At what pressure does the maximum zone-centre phonon frequency without LO shift of CuI (zinc blende) reach 169.12 cm⁻¹ within 0.60 cm⁻¹? Runs with LDA in VASP 6.6.1 settle this. Calculations are available only at 0, 0.5, 1 and 2 GPa, so the answer must be chosen from these settings.

At 0 GPa, the starting point, the result is 156.30 cm⁻¹. A value below the target at the extreme first setting leaves only the settings on one side. Of these, 1 GPa comes next and yields 162.79 cm⁻¹. A linear estimate from the last two results puts the target at about 1.98 GPa, so the run is made at 2 GPa, the closest setting available, and gives 168.93 cm⁻¹. The result is within the tolerance, which ends the search after three runs.